The aim is a crystal among 13 crystals that contain oxygen whose transverse speed of sound is 2.3 km/s, within 0.1 km/s. The transverse speed of sound is obtained with PET-OMat-S in UPET 0.3.1 for one candidate after another. For each candidate, the volume per atom is known from earlier calculations:

| candidate | volume per atom (Å³) |
|---|---|
| RbBiO3 (cubic perovskite) | 16.3 |
| AlCuO2 (R-3m) | 10.2 |
| NaLiTaO2 (P3m1) | 12.8 |
| MgRuO3 (R-3) | 10.7 |
| ScAlSb2O6 (C2/m) | 12.9 |
| MgSiO3 (R-3) | 9.1 |
| HfTi2MoO8 (P2) | 12.8 |
| TaNbAl2O8 (Cm) | 12.2 |
| TiV2WO8 (P2) | 11.0 |
| ZrTi2MnO6 (R3) | 11.5 |
| VCu4O4 (I-4) | 11.7 |
| Mn2ZnCd3O6 (Cm) | 15.2 |
| Hf2NbAlO8 (Cmm2) | 11.7 |

Earlier data on crystals that contain oxygen show that the transverse speed of sound is mostly lower where the volume per atom is larger. This holds for crystals that contain oxygen and directs the search.

AlCuO2 comes first and gives a transverse speed of sound of 3.9 km/s. The target lies below this value, so NaLiTaO2, at a larger volume per atom of 12.8 Å³, is calculated next: 2.3 km/s. This is the crystal sought. The search took two runs.